Crystals of space group P3m1: selection by bulk modulus

For 10 crystals of space group P3m1, the question is which one reaches a bulk modulus of 47.56 GPa within 4.00 GPa. One candidate after another is calculated with r2SCAN, using VASP. The following table lists the mean nearest-neighbour distance of each candidate, known from earlier calculations.

| candidate | mean nearest-neighbour distance (Å) |
|---|---|
| Cd2TeSe | 2.7062 |
| InBAsN | 1.8453 |
| InBSbN | 1.9009 |
| Pb3TeSeS | 3.0751 |
| MgCdO2 | 2.0225 |
| In6SbAs5 | 2.6568 |
| InBPN | 1.8212 |
| AlIn3As3N | 2.4043 |
| MgHg2Te2S | 2.6534 |
| LaYO3 | 2.3285 |

Among crystals of space group P3m1, a larger mean nearest-neighbour distance has mostly gone with a lower bulk modulus in earlier results. The choice of candidate follows this.

The first candidate is InBPN, with a calculated bulk modulus of 137.64 GPa. This is too high, so a crystal with a larger mean nearest-neighbour distance comes next: Cd2TeSe, whose mean nearest-neighbour distance is 2.7062 Å. It gives 44.82 GPa. This crystal is therefore the one sought, and the search ends.